This search covers 13 crystals that contain gallium. The aim is a longitudinal speed of sound of 6.38 km/s, within 0.10 km/s, calculated with PBEsol in VASP 6.6.1, one crystal after another.

The mean atomic mass is already known for every candidate:

| candidate | mean atomic mass (u) |
|---|---|
| Mg2GaCuSe4 (I-42m) | 62 |
| GaIn3H12 (R-3m) | 27 |
| Ga2InN3 (I-4m2) | 49 |
| GaWBiO6 (P312) | 62 |
| GaInCu2O4 (R-3m) | 47 |
| Ga2AsP (P-4m2) | 61 |
| AlGaCo (half-Heusler) | 52 |
| GaTlAsP (R3m) | 95 |
| GaN (P4_2/mnm) | 42 |
| Y2GaAg (P4/mmm) | 89 |
| YGa3N4 (P-43m) | 44 |
| Ga3InP4 (P-43m) | 56 |
| Al2GaInSe6 (P1) | 71 |

Earlier results for crystals that contain gallium show that those with a higher mean atomic mass mostly have a lower longitudinal speed of sound. This guides the choice of candidates. Ga3InP4 goes first, with a longitudinal speed of sound of 5.67 km/s. That is too low, so we move to a crystal with a lower mean atomic mass: YGa3N4, at 44 u. It gives 6.38 km/s. This crystal is the one the search looks for, so it stops here.